I search 12 crystals that contain oxygen for a density of 5.829 g/cm³, allowing 0.100 g/cm³. One candidate at a time, I compute the density with MACE-MPA-0 in MACE 0.3.16.

The table lists the mean atomic mass, which I already have for all candidates.

\begin{tabular}{lrr}
\hline
candidate & structure & mean atomic mass (u) \\
\hline
Ag2ReMoO6 & R-3 & 59.39 \\
MgAl2O4 & Imma & 20.32 \\
Ba2ZnSeO6 & Fm-3m & 51.50 \\
CdSnO2 & Cm & 65.78 \\
GdAlO3 & C2/m & 46.45 \\
Mg2ZnCdO4 & P-4m2 & 36.30 \\
KLi2CuO2 & I4mm & 24.75 \\
ReWO6 & P4/mbm & 58.26 \\
Zr2HO3 & Pn-3m & 38.58 \\
ScInO3 & Pna2\_1 & 41.55 \\
Na2TiMoO6 & P4/mmm & 28.58 \\
Zr3NbO8 & Pmmm & 41.21 \\
\hline
\end{tabular}

I choose using a trend from earlier results for crystals that contain oxygen: where the mean atomic mass is higher, the density is mostly higher as well.

I start with ScInO3, whose density comes out as 5.660 g/cm³. The result is below the target. Next I try Ba2ZnSeO6, whose mean atomic mass is higher (51.50 u), and obtain 6.409 g/cm³. The value is too high, so the next candidate is GdAlO3, with a lower mean atomic mass of 46.45 u. It yields 5.812 g/cm³. The result is within the tolerance, so this is the crystal I wanted.